## The shear strain between [110] and [001] that gives GaAs (zinc blende) a chosen minimum direct gap

At which shear strain between [110] and [001] does the minimum direct gap of GaAs (zinc blende) reach 1.42 eV? A deviation of 0.01 eV is allowed. The runs use mBJ in VASP 6.6.1. These calculations used fixed structures. They had been relaxed earlier with PBEsol. The settings at which a calculation may be performed are restricted to 0, +0.75, +1.5 and +2.25 %.

The search begins at 0 %. There the value is 1.45 eV. An end setting was tried first, and the value was too high. The remaining settings all lie on one side of it. Next comes +1.5 %, which gives 1.38 eV. A straight line through the last two runs reaches the target at about +0.64 %. The nearest available setting is +0.75 %. It gives 1.42 eV. This result is within the tolerance. In total the search used three runs.